Which of 13 crystals of three elements has a mean nearest-neighbour distance of 3.112 Å, within 0.040 Å? Candidates are calculated one at a time, using PET-OMat-S in UPET 0.3.1.

For every candidate, the mean atomic mass is already known:

```
candidate,mean atomic mass (u)
Fe2CoPd (Cmmm),69
Pb3TeSe2 (C2/m),151
Co2PtSi6 (P-3m1),53
Na3In2Cl5 (C2/m),48
Ti2SiC (Pmn2_1),34
BaHfS3 (P3m1),82
CrW3O12 (Cm),50
TiMoN2 (P312),43
MgCd2S3 (P3m1),58
CrFeC2 (P-6m2),33
FeNi4Pd2 (C2/m),72
TiGa2Ag (I-4m2),74
Fe5Pd4Pt (P4/mmm),90
```

Among crystals of three elements, a higher mean atomic mass mostly goes with a larger mean nearest-neighbour distance. Earlier results show this. The choice of candidate follows it.

1. Na3In2Cl5 is calculated first. It gives 2.869 Å.
2. Too low. Fe2CoPd, with a higher mean atomic mass of 69 u, comes next. It yields 2.469 Å.
3. The rule of thumb fails for Fe2CoPd. The result moved away from the target. The mean atomic mass is only a partial guide. Since the value is too low, we pick a candidate with a higher mean atomic mass. That is Pb3TeSe2, at 151 u, which yields 3.127 Å.

This crystal fits the requirement. No further candidates are needed.